The task is to pick, from 12 films with (11-20) faces, the one whose surface energy is 0.80 J/m² within 0.04 J/m². We work through the candidates one by one, using SevenNet-0+D3(BJ) in SevenNet.

The following table collects the mean nearest-neighbour distance of each candidate from earlier calculations.

```json
[
  {"candidate": "MgSiN2(11-20)", "crystal structure": "P3m1", "film": "7.8 Å", "mean nearest-neighbour distance (Å)": 1.77},
  {"candidate": "GaAlSb2(11-20)", "crystal structure": "P3m1", "film": "4.3 Å", "mean nearest-neighbour distance (Å)": 2.64},
  {"candidate": "ScCuS2(11-20)", "crystal structure": "P3m1", "film": "3.8 Å", "mean nearest-neighbour distance (Å)": 2.30},
  {"candidate": "LiNbO3(11-20)", "crystal structure": "R3c", "film": "5.2 Å", "mean nearest-neighbour distance (Å)": 1.88},
  {"candidate": "CaIn2P2(11-20)", "crystal structure": "P6_3/mmc", "film": "6.0 Å", "mean nearest-neighbour distance (Å)": 2.60},
  {"candidate": "MgSnN2(11-20)", "crystal structure": "P3m1", "film": "5.2 Å", "mean nearest-neighbour distance (Å)": 2.02},
  {"candidate": "ScAlInN3(11-20)", "crystal structure": "P3m1", "film": "7.8 Å", "mean nearest-neighbour distance (Å)": 2.06},
  {"candidate": "GaInAsP(11-20)", "crystal structure": "P3m1", "film": "8.1 Å", "mean nearest-neighbour distance (Å)": 2.43},
  {"candidate": "Ga5As3P2(11-20)", "crystal structure": "R3m", "film": "3.9 Å", "mean nearest-neighbour distance (Å)": 2.38},
  {"candidate": "AlGa2Sb3(11-20)", "crystal structure": "P3m1", "film": "4.3 Å", "mean nearest-neighbour distance (Å)": 2.63},
  {"candidate": "BaCaS2(11-20)", "crystal structure": "R-3m", "film": "8.5 Å", "mean nearest-neighbour distance (Å)": 2.81},
  {"candidate": "Ga2CuAgO4(11-20)", "crystal structure": "P-6m2", "film": "7.5 Å", "mean nearest-neighbour distance (Å)": 1.92}
]
```

Earlier results tell us something helpful about films with (11-20) faces: those with a larger mean nearest-neighbour distance mostly have a lower surface energy. We let this guide the search.

We start with GaInAsP(11-20). The calculation gives 0.64 J/m². The result is below the target. Following the rule of thumb, we move to a smaller mean nearest-neighbour distance and choose Ga5As3P2(11-20) (2.38 Å), which gives 0.72 J/m². Too low. The next candidate should have a smaller mean nearest-neighbour distance, so we take ScCuS2(11-20), at 2.30 Å, and get 0.79 J/m². We are now close enough to the target of 0.80 J/m², and this crystal is the one we wanted.